**Finding a crystal with a chosen maximum gap near the Fermi level among point defects in crystals that contain tin**

This search covers 10 point defects in crystals that contain tin. The goal is a maximum gap near the Fermi level of 2.211 eV, within 0.060 eV. Candidates are calculated one at a time with LDA in VASP.

The table below lists the distance to the site's neighbours of each candidate from earlier calculations.

\begin{tabular}{lrrr}
\hline
candidate & crystal structure & defect & mean distance to neighbours (Å) \\
\hline
SnPbBi2O6 & R3 & Zr-doped, cell of 40 atoms & 2.121 \\
HfPtSn2S8 & P3m1 & Se-doped, cell of 36 atoms & 2.659 \\
BaSnO3 & cubic perovskite & Cl-doped, cell of 40 atoms & 2.374 \\
Sn4SeS7 & R3m & Cl-doped, cell of 24 atoms & 2.739 \\
SnO2 & I4\_1/amd & Bi-doped, cell of 30 atoms & 2.167 \\
Zn2GeSnO6 & R3 & 12.5\% Li & 1.955 \\
Si2GeSn3N8 & Pm & B-doped, cell of 28 atoms & 1.780 \\
Ba2ZrSnO6 & P4/mmm & 25\% In & 2.898 \\
Mg2SiSnN4 & I-4 & S-doped, cell of 32 atoms & 2.181 \\
ZrSnO4 & Cmmm & Al-doped, cell of 24 atoms & 1.946 \\
\hline
\end{tabular}

The choice is guided by earlier results for point defects in crystals that contain tin. In those, the distance to the site's neighbours and the maximum gap near the Fermi level mostly move in opposite directions. A larger distance to the site's neighbours therefore points to a smaller maximum gap near the Fermi level.

We begin with Zr-doped SnPbBi2O6, which gives 2.073 eV. The last result is too low. We therefore try Zn2GeSnO6 with 12.5% Li, whose distance to the site's neighbours of 1.955 Å is smaller. This gives 2.208 eV. The result is close enough to the target. This crystal is the answer.